# Finding the right formation energy among crystals that contain aluminium

Which of 11 crystals that contain aluminium has a formation energy of -0.4828 eV/atom, within 0.0300 eV/atom? We calculate the formation energy for one candidate at a time with PET-OMAD-S+D3(BJ) in UPET. Below we list the mean atomic mass, which is already available for all candidates.

```
candidate  structure  mean atomic mass (u)
AlB3Sb3As        R3m                    62
Al4GaInN6         R3                    31
Al2TeSe          R3m                    65
AlGaInN3        P3m1                    42
Al2GaAs3        P3m1                    58
GaAlN2            Cm                    31
Al2GaP3         Imm2                    36
AlGa3As3P       Amm2                    61
AlB5P3N3          Cm                    18
AlGaInP3        Imm2                    51
Sc2AlGaN4       P3m1                    30
```

The choice is guided by earlier results for crystals that contain aluminium: those whose mean atomic mass is higher mostly have a formation energy that is higher. Our first calculation, for AlB3Sb3As, yields 0.3665 eV/atom. Too high, so a lower mean atomic mass is called for. The next choice is Al2GaP3, at 36 u, and it yields -0.4634 eV/atom. This crystal fits the target of -0.4828 eV/atom, which ends the search.